At what biaxial strain in the (111) plane does the volume per atom of LaB6 (Pm-3m) reach 10.11 Å³, within 0.02 Å³? Calculations with PET-MAD-S 1.6 in UPET 0.3.1 are used to answer this. The available runs are limited to the settings -3, -2, -1 and 0 %.

The initial run is made at 0 % and gives 10.38 Å³. The value so far is too high. Since stretching a crystal usually gives it more volume, the next setting is −1 %, which gives 10.25 Å³. The straight line through the two most recent results meets the target at about −2.1 %. The nearest possible setting is −2 %, and it gives 10.12 Å³. This falls within the tolerance of the target, so the search ends.